We have 15 crystals that contain tin and want one with a mean nearest-neighbour distance of 2.9961 Å, give or take 0.0500 Å. The mean nearest-neighbour distance is obtained from rSCAN calculations in VASP 6.6.1, for one candidate after another.

The mean atomic mass is already known for every candidate and is listed below.

```
candidate            mean atomic mass (u)
CoNi2Sn (Heusler)                    73.8
Cs2SnBr6 (Fm-3m)                     96.0
SiSn2Pb5 (P3m1)                     162.7
ZrTiSn2O6 (P4mm)                     47.3
TiSnPb2O6 (P4/mmm)                   67.7
SiGe2Sn (P-4m2)                      73.0
Sn3PbTe4 (Pm-3m)                    134.2
ZrSnO4 (Pnc2)                        45.7
Si3Ge2SnN8 (C2)                      32.9
Hf2SnO6 (Immm)                       63.5
Ni3Sn (Pmmn)                         73.7
CuAu2Pt3Sn6 (P-3m1)                 146.2
Si7Sn (Pmm2)                         39.4
GeSn (Imm2)                          95.7
Cs2SnI6 (Fm-3m)                     127.3
```

Earlier results for crystals that contain tin show that those with a higher mean atomic mass mostly have a larger mean nearest-neighbour distance. This guides the choice of the next candidate.

Our first choice is ZrTiSn2O6. Its mean nearest-neighbour distance is 1.9934 Å. That is too low, so next we take a crystal with a higher mean atomic mass: Sn3PbTe4, whose mean atomic mass is 134.2 u. It gives 3.2087 Å. Fitting a straight line to the last two results gives a mean atomic mass of about 119.0 u for the target. The best match left is Cs2SnI6, with 127.3 u, and it gives 3.1748 Å. The result lies above the target. We therefore move to Cs2SnBr6, with a lower mean atomic mass of 96.0 u, and obtain 2.9021 Å. There is no match, then. According to both the search rule and the results in hand, the crystal we want ought to have a mean atomic mass somewhere between 96.0 u and 127.3 u. None of the untried candidates lies between those values. Of everything computed, Cs2SnBr6 came closest, at 2.9021 Å.